Goal: find the biaxial strain in the (11-20) plane at which Si (P6_3/mmc) has a mean nearest-neighbour distance of 2.3532 Å, give or take 0.0008 Å. Method: modified Tersoff in LAMMPS 22 Jul 2025. Calculations were possible at 0, +1, +2 and +3 %, and at no other settings.

Starting at +1 % gives 2.3588 Å. Stretching a crystal usually moves its atoms apart. Given that the value is too high, 0 % is the sensible next setting, and it gives 2.3528 Å. That meets the target of 2.3532 Å: 0 % gives 2.3528 Å, after two runs in total. An interpolation between runs puts exactly 2.3532 Å at about +0.07 %.